This search looks for the biaxial strain in the (001) plane at which the volume per atom of CdCuAgSiTe4 (I-4) comes to 30.162 Å³, to within 0.020 Å³. HSE06 calculations, run in VASP 6.6.1. Runs are possible only at -0.8, 0, +0.8 and +1.6 %.

The starting run, at 0 %, yields 29.928 Å³. Current result: too low. Because stretching a crystal usually gives it more volume, +0.8 % is the setting to try next. The run gives 30.108 Å³. The last step helped but fell short. Going on to +1.6 % gives 30.206 Å³. No setting meets the target. +0.8 % and +1.6 % are neighbours, and 30.162 Å³ lies between their results, but neither result is within tolerance. The closest is +1.6 % at 30.206 Å³. A straight line between the two results reaches 30.162 Å³ at about +1.24 %.